# Searching among crystals that contain cadmium for a given elastic constant C44

Which of 9 crystals that contain cadmium has an elastic constant C44 of 12 GPa, within 1 GPa? To answer this, we calculate the elastic constant C44 of one candidate after another with SevenNet-0 in SevenNet.

The table below lists the volume per atom of the candidates, as obtained in earlier calculations.

```
candidate    structure  volume per atom (Å³)
MgZn5Cd2Te8       P3m1                 31.78
CdSnO3             R3c                 13.02
Mg6Cd2CN        P4/mmm                 17.51
Cd5Te4Se           R3m                 35.12
Li6Tl5Cd          P3m1                 21.40
ZnCdO2             R3m                 14.62
CdSiCS            P3m1                 16.00
ScCd2Ru        Heusler                 19.00
MnCdTe2           P3m1                 34.23
```

Earlier results for crystals that contain cadmium show that those with a larger volume per atom mostly have a lower elastic constant C44. This guides the choice of the next candidate.

Starting with ZnCdO2, we obtain 20 GPa.

The result exceeds the target. We therefore turn to ScCd2Ru, whose volume per atom is larger at 19.00 Å³, and obtain 30 GPa.

The result for ScCd2Ru has moved away from the target, contrary to the rule of thumb. Evidently the volume per atom is not all that determines the outcome. The search continues. Since the value is too high, the next candidate should have a larger volume per atom. We choose MgZn5Cd2Te8 (31.78 Å³), which gives 11 GPa.

This crystal is therefore the one sought, and the search ends here.